# Screening crystals of space group P4/mmm for a target value of the formation energy

Among 11 crystals of space group P4/mmm, one is sought whose formation energy equals -3.40 eV/atom within 0.10 eV/atom. The candidates are calculated one after the other with r2SCAN in the unnamed code. The table below lists the volume per atom of each candidate, as obtained in earlier calculations.

| candidate | volume per atom (Å³) |
|---|---|
| Al5CuRuW | 14.07 |
| Hf3NbO8 | 10.66 |
| Mg6Zn2BN | 17.00 |
| ZnHgS2 | 18.84 |
| MgZr2Ti | 21.64 |
| Sr2Ti2O5 | 13.02 |
| Al2Ni3Cu | 11.43 |
| ZrHf2TiC2N2 | 11.71 |
| In2Ir | 20.38 |
| Al2PtRh | 13.81 |
| TiNbAl2 | 16.40 |

Since earlier results for crystals of space group P4/mmm show that a larger volume per atom mostly accompanies a higher formation energy, this relation serves as a guide in choosing among the candidates.

The first crystal calculated is ZnHgS2, with a result of -0.30 eV/atom. Since the value is too high, a candidate with a smaller volume per atom is chosen, namely Hf3NbO8 (10.66 Å³). The calculation gives -3.41 eV/atom. The result matches the target of -3.40 eV/atom within the tolerance, so this crystal is the one looked for, found after two runs.